### Searching crystals that contain lutetium for a target minimum direct gap

The goal is a minimum direct gap of 3.524 eV, within 0.100 eV, among 11 crystals that contain lutetium. We calculate candidates one by one with LDA in GPAW. We take the structures from an earlier relaxation with PBE.

The known mean atomic mass of every candidate appears in the following table.

| candidate | structure | mean atomic mass (u) |
|---|---|---|
| LaLuAl2O6 | R32 | 46 |
| LaLuTl2S4 | C2/m | 106 |
| LuAlO3 | R32 | 50 |
| Lu2YAl3O9 | Cmmm | 44 |
| LuYAl2O6 | P-3m1 | 41 |
| LuNbO4 | P-4m2 | 55 |
| La2LuAlO6 | P3m1 | 58 |
| LuYSi2O7 | C2 | 39 |
| LuTaO4 | P-4m2 | 70 |
| LuAlO3 | R3c | 50 |
| LuScBi2O6 | P3m1 | 73 |

The choice of candidates follows earlier results for crystals that contain lutetium, in which those with a higher mean atomic mass mostly show a smaller minimum direct gap.

For LuScBi2O6, the first candidate, we get 1.624 eV. We need a higher result, so we take Lu2YAl3O9, with a lower mean atomic mass of 44 u. The calculation gives 3.512 eV. That makes this crystal the one we want, and we stop here.